# A target mean nearest-neighbour distance among crystals of space group I-4

Task: find, among 10 crystals of space group I-4, a crystal whose mean nearest-neighbour distance is 1.7857 Å (tolerance 0.0400 Å). Method: MACE-MPA-0, program: MACE, one candidate per run. The candidates, with their known mean atomic mass:

| candidate | mean atomic mass (u) |
|---|---|
| SrCaTaGaO6 | 47.44 |
| La8SnPb5 | 161.86 |
| AlInAg2Te4 | 108.49 |
| GaInAu2S4 | 88.34 |
| LaHf2TaO8 | 67.07 |
| BeSO4 | 17.51 |
| SnSiO4 | 35.13 |
| Cr2InAgO8 | 37.89 |
| ZnCu2SnO4 | 46.90 |
| InB4Sb4P | 67.61 |

Among crystals of space group I-4, a higher mean atomic mass has mostly gone with a larger mean nearest-neighbour distance in earlier results. The search uses this as a guide.

We start with InB4Sb4P. The result is 2.2026 Å.

The last result is too high, so the next candidate has a lower mean atomic mass: SnSiO4, with 35.13 u. It gives 1.6946 Å.

Linear estimate: mean atomic mass about 40.95 u. Nearest remaining candidate: Cr2InAgO8, 37.89 u. Result: 1.7901 Å.

The tolerance is met, and the search ends with this crystal.